We determine, through calculations with PBEsol in Quantum ESPRESSO, the pressure at which the volume per atom of Mo (bcc) equals 15.017 Å³ within 0.050 Å³. Because the runs could be performed only at 0, 5, 10 and 20 GPa, the search for the wanted value is restricted to these settings.

We begin at 0 GPa, which yields 15.282 Å³. The value so far was too high. Because pressure lowers the volume per atom, the next run used 10 GPa, which gave 14.782 Å³. From the last two runs, a linear estimate puts the target at roughly 5.3 GPa. At 5 GPa, the closest setting available, the result is 15.021 Å³. This meets the target of 15.017 Å³ within the tolerance, and the search stops.